Solving for the pressure at which BaFe2P2 (I4/mmm) reaches a target mean nearest-neighbour distance

The question is at which pressure the mean nearest-neighbour distance of BaFe2P2 (I4/mmm) reaches 2.399 Å. A tolerance of 0.002 Å is allowed. Calculations with PBEsol in GPAW answer it. The available settings are 0, 2.5, 5 and 10 GPa. No others can be used.

At 5 GPa, the first run yields 2.386 Å.

The value so far is too low. We know that pressure usually brings the atoms closer together. The next setting is therefore 2.5 GPa. It gives 2.398 Å. This meets the target. The answer is 2.5 GPa, with 2.398 Å. The search took two runs.